Finding the biaxial strain in the (001) plane that gives NiF2 (rutile) the wanted in-plane stress

To find out at which biaxial strain in the (001) plane the in-plane stress of NiF2 (rutile) equals -4.10 GPa within 0.40 GPa, a series of PBE+U runs was made in VASP 6.6.1. Runs exist for -2.4, -1.2, +1.2 and +2.4 % and for no other settings.

At +1.2 %, the first result is 1.90 GPa. The value so far is too high. Since more stretching needs more tensile stress, the next setting to try is -1.2 %, which gives -2.05 GPa. A linear estimate from the last two runs points to about -2.4 %. We use -2.4 %, the closest setting available, and get -4.27 GPa. That counts as a match for the target, and the search ends here after three runs.

The table below lists every run from the text above, from first to last.

| strain (%) | in-plane stress (GPa) |
|---|---|
| 1.2 | 1.90 |
| -1.2 | -2.05 |
| -2.4 | -4.27 |